For ReMo3S8 (Pmm2), the biaxial strain in the (010) plane is sought at which the mean nearest-neighbour distance equals 2.386 Å, with a tolerance of 0.001 Å. The values are obtained from calculations with r2SCAN+D3(BJ) in VASP. Calculations can be performed only at the following settings: -3, -2, -1 and 0 %.

The starting point is 0 %, which gives 2.390 Å.

The result so far is too high. The relation that stretching a crystal usually moves its atoms apart determines the side on which the search continues, and the calculation at -1 % yields 2.386 Å.

The value falls within the accepted tolerance, which brings the search to an end after two runs.